## Searching crystals of space group P-4m2 for a target transverse speed of sound

In this exercise, the transverse speed of sound of 10 crystals of space group P-4m2 is calculated one candidate at a time, using PET-MAD-S 1.6 in UPET, until one comes within 0.05 km/s of 3.11 km/s. Each candidate is listed below together with its mean atomic mass, which is known in advance.

```
candidate,mean atomic mass (u)
HfSnC2,80.3
In4Sb3As,112.4
Al2GaInSb4,90.7
In4Sb3P,106.9
Ga2AsN,57.1
In4Sb3N,104.8
Ga2AsP,61.3
CuAgBr2,82.8
Ga2SbAs,84.0
GaCuSe2,72.8
```

To guide the choice, we rely on earlier results for crystals of space group P-4m2: where the mean atomic mass is higher, the transverse speed of sound is mostly lower. Our first candidate, Ga2SbAs, gives 2.54 km/s. The value lies below the target, and the next choice is therefore GaCuSe2, with a lower mean atomic mass of 72.8 u. Its result is 2.27 km/s. The rule of thumb fails here: GaCuSe2 lies further from the target than before. The mean atomic mass is not all that counts, and the search continues. To bring the value up, we pick a crystal with a lower mean atomic mass: Ga2AsN, at 57.1 u. This gives 3.11 km/s. This is the crystal we were looking for, so the search stops here.